Using PBEsol in VASP 6.6.1, we search for the biaxial strain in the (001) plane that gives Al2AsP (Pmn2_1) a volume per atom of 21.9 Å³, within a tolerance of 0.1 Å³. Calculations can be done at -0.8, 0, +0.8 and +1.6 % and at no other settings.

A first run at 0 % comes out at 21.6 Å³. The current value is too low. From physics, stretching a crystal usually gives it more volume, so the search moves on to +1.6 %. The result is 22.2 Å³. From a linear estimate, the target should lie near +0.80 %. The closest setting available is +0.8 %, giving 21.9 Å³. That meets the target, so we stop after three runs.